The question is which of 15 crystals that contain cadmium has a formation energy of -0.76 eV/atom, within 0.06 eV/atom. The formation energy is calculated with PBE+D3 in CP2K 2026.2, one candidate at a time.

The candidates and their known mean atomic masses are as follows.

| candidate | mean atomic mass (u) |
|---|---|
| MgCdTeSe (I2_12_12_1) | 86 |
| MgCdSe2 (I-42d) | 74 |
| Zn2Cd2Te3S (Cm) | 96 |
| Cd2Hg2SeS3 (P3m1) | 100 |
| SrCd2S3 (Cmmm) | 68 |
| ZnCd3SeS3 (Amm2) | 72 |
| SrCdSi3 (I4mm) | 57 |
| Na2CdCl4 (Pbam) | 43 |
| ZnCdSn2O6 (R3) | 51 |
| Cd4SbBr2N (I-4m2) | 93 |
| Cd2HgTe2Se (I-4m2) | 127 |
| Cd3As2 (Pn-3m) | 97 |
| Ba3Mg2CdB3O9F3 (R3) | 38 |
| CdHgTeSe (R3m) | 130 |
| CdCl2 (R-3m) | 61 |

The choice of candidates relies on earlier results for crystals that contain cadmium. There, the formation energy mostly rises with the mean atomic mass. Those with a higher mean atomic mass mostly have a higher formation energy.

The search starts with Cd2HgTe2Se. The calculated formation energy is -0.45 eV/atom. Too high. The next pick is Cd2Hg2SeS3, whose mean atomic mass is lower, at 100 u. It gives -0.43 eV/atom. The rule of thumb fails for Cd2Hg2SeS3. Its result lies further from the target. Other factors besides the mean atomic mass matter. Since the value is too high, MgCdTeSe follows. Its mean atomic mass of 86 u is lower. The calculation gives -0.79 eV/atom. The tolerance is met. This crystal is the result of the search.